Calculations with PBE in VASP are carried out at several settings of biaxial strain in the (0001) plane in order to determine where the density of AlGa3Sb2As2 (R3m) reaches 4.690 g/cm³, within 0.008 g/cm³. The set of admissible settings is restricted to 0, +0.75, +1.5 and +2.25 %.

A first calculation is carried out at 0 %. It gives 4.848 g/cm³.

The present value is too high. As stretching a crystal usually lowers its density, the appropriate next setting is +0.75 %. The calculation at this setting gives 4.794 g/cm³.

On a linear estimate from the last two runs, the target lies near +2.19 %. The closest setting available is +2.25 %, and the result there is 4.686 g/cm³.

This is sufficiently close to 4.690 g/cm³, and the search concludes at this point.